Target: a mean nearest-neighbour distance of 2.1741 Å for TiMoSnC (Pmm2), within 0.0006 Å. The pressure is varied, and each run is calculated with LDA in CP2K 2026.2. The available settings are limited to 0, 1.5, 3 and 6 GPa.

Starting at 0 GPa, the result is 2.1775 Å. As the value is too high and pressure usually brings the atoms closer together, the next run uses 3 GPa. The result is 2.1709 Å.

A linear estimate from the last two runs gives about 1.5 GPa. The closest setting available is 1.5 GPa, which yields 2.1738 Å. The result is within tolerance, which ends the search after three runs.